Finding a crystal with a given electronic permittivity among crystals that contain strontium

Target: an electronic permittivity of 2.693, within 0.080, from a pool of 10 crystals that contain strontium. Each run covers one candidate, using PBEsol in the unnamed plane-wave code.

The table below lists the band gap for each candidate, as known from earlier calculations.

| candidate | structure | band gap (eV) |
|---|---|---|
| Ba2SrCaNb2O9 | P-3m1 | 3.0 |
| Sr2HfTiO6 | Amm2 | 2.8 |
| SrSnO3 | R-3c | 1.9 |
| SrCl2 | rutile | 5.2 |
| Sr4CaO5 | I4/m | 3.3 |
| SrMg2O3 | Immm | 3.3 |
| Cs3Sr2PbCl9 | P-3m1 | 4.3 |
| BaSr3O8 | Immm | 2.6 |
| SrO | P6_3/mmc | 2.6 |
| SrF2 | P-62m | 6.8 |

For crystals that contain strontium, earlier results mostly pair a larger band gap with a lower electronic permittivity. Candidates are picked with this in mind.

We start with Cs3Sr2PbCl9, which gives 2.868. Above target, so we choose a larger band gap. SrCl2 (5.2 eV) gives 2.647. The search is therefore over: this crystal meets 2.693.